### PdPtSi (Amm2): the share of Pt replaced by Ni needed for a wanted volume per atom

Question: what share of Pt replaced by Ni gives PdPtSi (Amm2) a volume per atom of 13.42 Å³, within 0.08 Å³? The runs below use r2SCAN as implemented in VASP. I can run calculations only at the following settings: 0, 33.3, 66.7 and 100 %.

I start at 33.3 % and obtain 13.79 Å³.

The value is above the target. To find the direction, I run a second point at 100 %, which gives 12.76 Å³.

A linear estimate from the two latest runs gives about 57 %. The closest setting I can use is 66.7 %. It gives 13.44 Å³.

It matches the target of 13.42 Å³ within the tolerance. Search complete.